Using PBEsol in Quantum ESPRESSO 7.5, I calculate the Fermi velocity of one candidate at a time until one of 9 crystals of space group P-3m1 that contain antimony reaches 2.29 ×10⁵ m/s, within 0.20 ×10⁵ m/s. For every candidate I already know the mean atomic mass, as the following table shows.

```
candidate,mean atomic mass (u)
CrPtSb2,123
VMnSb2,87
CuAuSb2,126
NiCuSb2,91
CrPdSb2,100
PtSb2,146
ZrCrSb2,97
HfCrSb2,119
TiCrSb2,86
```

Earlier results on crystals of space group P-3m1 that contain antimony link a higher mean atomic mass to a higher Fermi velocity in most cases, and I rely on that when picking candidates.

The first candidate is ZrCrSb2. Its Fermi velocity comes out as 3.64 ×10⁵ m/s. The result lies above the target. Next I take TiCrSb2, with a lower mean atomic mass of 86 u, and obtain 2.31 ×10⁵ m/s. So this is the crystal the search was after, and I stop here.